**Finding the right formation energy among crystals that contain hafnium**

We look for a crystal with a formation energy of −0.717 eV/atom, within 0.020 eV/atom, among 8 crystals that contain hafnium, calculating one candidate after another with mBEEF in VASP. The table that follows sets out the mean nearest-neighbour distance for each candidate, taken from earlier calculations.

| candidate | mean nearest-neighbour distance (Å) |
|---|---|
| HfTi5Ge4 (P4/m) | 2.600 |
| HfTi5Si4 (P4/m) | 2.513 |
| HfTiSi (P-62m) | 2.630 |
| HfSnS4 (I-4) | 2.386 |
| HfTi5Sn4 (P4/m) | 2.761 |
| Hf2SiGeO8 (I-4m2) | 1.749 |
| HfAlIrRu (F-43m) | 2.682 |
| ZrHfTi2Si4 (Pm) | 2.511 |

Among crystals that contain hafnium, a larger mean nearest-neighbour distance has usually gone hand in hand with a higher formation energy. That pattern steers the search.

For Hf2SiGeO8, the first crystal calculated, the formation energy is −3.153 eV/atom.

Too low, so we turn to a larger mean nearest-neighbour distance, choosing HfTiSi (2.630 Å), which gives −0.723 eV/atom.

With that result, the search has found its crystal, after two runs.